## Finding the uniaxial strain along z that gives SrO (rock salt) a target volume per atom

We determine the uniaxial strain along z at which SrO (rock salt) has a volume per atom of 17.10 Å³. The tolerance is 0.02 Å³. Calculations use PBE as implemented in the unnamed code. Calculations are available only at -2.5, -2, -1 and 0 %.

We begin with 0 %, which gives 17.52 Å³. The current result is too high. It is known that stretching a crystal usually gives it more volume. This points to −2 %, which yields 17.17 Å³. A linear estimate places the target near −2.40 %. The closest available setting is −2.5 %. The run gives 17.09 Å³. It matches 17.10 Å³ within the tolerance. The search ends after three runs.